### Searching crystals of space group I-42d for a given minimum direct gap

Here the task is to find, among 8 crystals of space group I-42d, a crystal whose minimum direct gap is 1.65 eV, with a tolerance of 0.07 eV. Each candidate is calculated separately with r2SCAN+D3(BJ), running the unnamed code. I already know the mean atomic mass of all candidates. Here it is:

```
candidate,mean atomic mass (u)
MgGeP2,39.72
CuBSe2,58.07
BeSnP2,47.42
AlCuS2,38.66
SiSe2,62.01
SiS2,30.74
GeSe2,76.86
SiO2,20.03
```

Among crystals of space group I-42d, a higher mean atomic mass has mostly gone with a smaller minimum direct gap in earlier results, so I let that steer the search. My first choice is SiS2, with a result of 3.52 eV. Too high, then. I move to CuBSe2, whose mean atomic mass is higher at 58.07 u, and get 1.68 eV. The result lies within the tolerance of the target, which makes this the crystal I wanted.